Here we have 11 point defects in crystals that contain scandium, and we want the one whose maximum gap near the Fermi level is 2.273 eV, within 0.100 eV. We'll compute maximum gap near the Fermi level candidate by candidate with PBEsol in VASP. Here is the distance to the site's neighbours of each candidate, from earlier calculations:

```json
[
  {"candidate": "ScNbSi2O8", "crystal structure": "I-4m2", "defect": "Ge-doped, cell of 36 atoms", "mean distance to neighbours (Å)": 1.73},
  {"candidate": "ScGa2InO6", "crystal structure": "P-3m1", "defect": "Al-doped, cell of 30 atoms", "mean distance to neighbours (Å)": 1.87},
  {"candidate": "Sc2GaN3", "crystal structure": "I4/mmm", "defect": "Zn-doped, cell of 30 atoms", "mean distance to neighbours (Å)": 2.28},
  {"candidate": "ScAlGaN3", "crystal structure": "I4mm", "defect": "Zn-doped, cell of 30 atoms", "mean distance to neighbours (Å)": 2.20},
  {"candidate": "YScO3", "crystal structure": "R32", "defect": "F-doped, cell of 30 atoms", "mean distance to neighbours (Å)": 2.37},
  {"candidate": "LuScTa2O8", "crystal structure": "P2", "defect": "Nb-doped, cell of 24 atoms", "mean distance to neighbours (Å)": 2.01},
  {"candidate": "Y3Sc2InN6", "crystal structure": "P2/m", "defect": "Sr-doped, cell of 24 atoms", "mean distance to neighbours (Å)": 2.52},
  {"candidate": "Sc3In2N5", "crystal structure": "C2/m", "defect": "C-doped, cell of 30 atoms", "mean distance to neighbours (Å)": 2.27},
  {"candidate": "ScAlN2", "crystal structure": "C2/m", "defect": "Si-doped, +1% biaxial strain in the (001) plane, cell of 32 atoms", "mean distance to neighbours (Å)": 2.03},
  {"candidate": "ScTeI", "crystal structure": "–", "defect": "25% Sb, sheet", "mean distance to neighbours (Å)": 2.87},
  {"candidate": "ScAl2InN4", "crystal structure": "I-4", "defect": "Sn-doped, −1% biaxial strain in the (001) plane, cell of 32 atoms", "mean distance to neighbours (Å)": 2.14}
]
```

So to pick the next candidate, we lean on what earlier results show for point defects in crystals that contain scandium: those with a larger distance to the site's neighbours mostly have a smaller maximum gap near the Fermi level. Starting with Ge-doped ScNbSi2O8, the result is 2.955 eV. Since the result is above the target, we pick Al-doped ScGa2InO6 with its larger distance to the site's neighbours of 1.87 Å. That gives 2.218 eV. So the search stops here: this crystal is the one, found after two runs.